Among 12 crystals of space group I-42m, we look for one whose elastic constant C33 comes to 76.18 GPa, with a tolerance of 3.00 GPa. We compute the elastic constant C33 candidate by candidate, using PET-OMAD-S in UPET.

Earlier calculations supply the volume per atom for all candidates, and I list them here.

| candidate | volume per atom (Å³) |
|---|---|
| NaMg2AlTe4 | 33.61 |
| Ga4SbAs3 | 24.06 |
| Zn2InAuSe4 | 24.63 |
| Ag3AsS4 | 21.87 |
| MgZn2CdS4 | 21.32 |
| Zn2InAgSe4 | 24.71 |
| Mg2GaAgTe4 | 31.65 |
| CdAg2GeTe4 | 31.39 |
| Ga4SbAs2P | 23.27 |
| Cu2HgI4 | 31.88 |
| Al3InP4 | 21.55 |
| InB3P4 | 14.30 |

The choice follows a trend from earlier results. In crystals of space group I-42m, the elastic constant C33 is mostly lower when the volume per atom is larger.

We begin the search with MgZn2CdS4. Its elastic constant C33 comes out as 89.23 GPa. To bring the result down, we look for a crystal with a larger volume per atom. Ga4SbAs2P, at 23.27 Å³, gives 95.67 GPa. Against the rule of thumb, Ga4SbAs2P takes us further from the target. The volume per atom alone does not decide the outcome, and we go on. To bring the result down, we look for a crystal with a larger volume per atom. Zn2InAgSe4, at 24.71 Å³, gives 76.46 GPa. The result falls within the tolerance, so this is the crystal the search is after.